Setting the volume per atom of WTeSe (P-6m2) by biaxial strain in the (0001) plane

Calculations with PBE+D3(BJ) in the unnamed code were run to find the biaxial strain in the (0001) plane that brings the volume per atom of WTeSe (P-6m2) to 22.48 Å³, within 0.05 Å³. At present, runs can be set up at -1.5, -0.75, 0, +0.75 and +1.5 % only.

Starting at 0 %, the calculation yields 21.96 Å³. So far the value is too low. Since stretching a crystal usually gives it more volume, the next setting lies on the side that corrects this, and +0.75 % gives 22.22 Å³. According to a straight line through the last two runs, about +1.50 % should meet the target. The run at +1.5 %, the closest setting, gives 22.48 Å³. The target of 22.48 Å³ is met within the tolerance, and no further runs are needed.